The task is to find which of 8 films that contain silicon has an ionisation energy of 8.4 eV, to within 0.1 eV. Calculations with PBEsol+D3 in SIESTA give the ionisation energy of one candidate at a time. The crystal structures rest on a relaxation with PBEsol, carried out before the present calculations.

Earlier calculations supply the band gap for all candidates, and the table below lists them.

\begin{tabular}{lrrr}
\hline
candidate & crystal structure & film & band gap (eV) \\
\hline
SiGeO4(001) & P2\_1/c & 9.4 Å & 2.470 \\
Si2GeN4(010) & P2\_1/m & 4.4 Å & 0.664 \\
MgSiN2(100) & Pna2\_1 & 7.9 Å & 2.252 \\
SiC(110) & zinc blende & 6.2 Å, H-capped & 2.378 \\
Be3Si3SbP5(11-20) & – & 11 Å, Sb at the surface & 0.210 \\
SiO2(0001) & P3\_221 & 12.7 Å & 3.852 \\
Si3N4(0001) & P6\_3/m & 7.3 Å & 1.755 \\
Be3Si3AsP5(11-20) & – & 11 Å, As at the surface & 0.165 \\
\hline
\end{tabular}

The choice follows a trend from earlier results for films that contain silicon: those with a larger band gap mostly have a higher ionisation energy.

1. First in line is SiC(110), with a calculated ionisation energy of 5.2 eV.
2. To raise the result, the next candidate is SiO2(0001), whose band gap of 3.852 eV is larger. It gives 8.4 eV.

This meets the target of 8.4 eV, so this crystal is the one sought.